### Selection of crystals that contain yttrium by effective electron mass

The question addressed here is which of 12 crystals that contain yttrium has an effective electron mass of 0.31 mₑ, within 0.03 mₑ. The effective electron mass is calculated for one candidate at a time with LDA in FLEUR. The calculations rest on crystal structures obtained beforehand by relaxation with PBEsol. The table below lists the minimum direct gap of every candidate, taken from earlier calculations.

```
candidate        minimum direct gap (eV)
Y2InN3 (P-3m1)                     1.900
YGaN2 (P3m1)                       1.132
Y2In3N5 (R-3m)                     1.351
Y2Se2O (Pnma)                      1.552
Y2ScGaN4 (R-3m)                    1.317
LuYO3 (P3m1)                       4.283
YGa2N3 (Immm)                      0.981
YGaInN3 (P3m1)                     1.429
YSc2Ga2N5 (R3m)                    1.349
YInN2 (P3m1)                       0.745
Y2Ga3N5 (R-3m)                     1.638
YScO3 (P3m1)                       3.979
```

In crystals that contain yttrium, a larger minimum direct gap has usually been associated with a larger effective electron mass. This observation, limited to crystals that contain yttrium, guides the order in which candidates are examined.

For Y2In3N5, the first candidate, the effective electron mass is found to be 0.16 mₑ. This result is too low, so a crystal with a larger minimum direct gap is taken next: Y2InN3, whose minimum direct gap is 1.900 eV. It gives 0.42 mₑ. A straight line through the last two results places the target at a minimum direct gap of about 1.668 eV. Among the remaining candidates, Y2Ga3N5 comes nearest, with 1.638 eV, and gives 0.33 mₑ. Accordingly, this is the crystal sought, and no further candidates need to be examined.